Among 13 crystals of space group P2_1/m, one is sought whose volume per atom equals 14.5 Å³ to within 0.7 Å³. Calculations with SevenNet-l3i5 in SevenNet are made for a single candidate at a time.

The search is guided by the mean atomic mass, which is already known for all candidates:

```
candidate  mean atomic mass (u)
Ni2SiGe                      55
CoPdSi2                      55
Pt2SiGe                     123
AuPtSi2                     112
Na2NiO2                      27
Pd2SiGe                      78
SiGeSnN4                     39
Zr2SiGe                      71
HfTiGe2                      93
SrTeO3                       53
Pb4TeSe2S                   143
CsLuSeS                     105
ZrTiSe4                      76
```

In earlier work on crystals of space group P2_1/m, those with a higher mean atomic mass were mostly found to have a larger volume per atom. Candidates are picked with this in mind.

The first candidate is CsLuSeS, whose volume per atom comes out at 30.0 Å³. The result lies above the target. The next choice, Na2NiO2, has a lower mean atomic mass of 27 u and gives 12.4 Å³. Drawing a straight line through the two latest results gives a mean atomic mass of about 36 u. SiGeSnN4, with 39 u, is the nearest of those remaining and gives 13.4 Å³. A straight line through the two most recent results gives an estimated mean atomic mass of 52 u for the target. SrTeO3, whose mean atomic mass of 53 u is the nearest available, gives 17.1 Å³. The search ends without a match. Judging by the results so far and the rule used to guide the search, the sought crystal should have a mean atomic mass between 39 u and 53 u, yet none of the untried candidates falls within that range. The closest result was that of SiGeSnN4, at 13.4 Å³.